### A screen of crystals of three elements by effective hole mass

Calculations with r2SCAN, run in VASP, are made one candidate at a time to find which of 9 crystals of three elements reaches an effective hole mass of 3.9 mₑ, within 0.1 mₑ. Structural relaxation was done beforehand, with PBEsol. Earlier calculations give the band gap for every candidate, as shown in the table.

| candidate | structure | band gap (eV) |
|---|---|---|
| ScInO3 | Cm | 3.3 |
| LiH2N | I-4 | 3.9 |
| NbInO4 | Cmmm | 2.5 |
| Y3Te3N | P-62m | 0.3 |
| YAl4N5 | R-3m | 0.7 |
| LaSc3O6 | P3m1 | 3.7 |
| AlGa3Sb4 | R3m | 0.6 |
| GeSnN2 | Ima2 | 0.8 |
| GaInS2 | Pmn2_1 | 1.6 |

For crystals of three elements, earlier results suggest that the band gap and the effective hole mass tend to rise together. Candidates with a larger band gap are therefore expected to have a larger effective hole mass. We start with Y3Te3N, which gives 1.8 mₑ. Too low. A larger band gap should help, so NbInO4 (2.5 eV) comes next and yields 1.9 mₑ. The value falls short of the target, so the next choice is LiH2N, whose band gap is larger at 3.9 eV. Its result is 3.9 mₑ. The result is close enough to 3.9 mₑ, so this crystal is the one the search was looking for.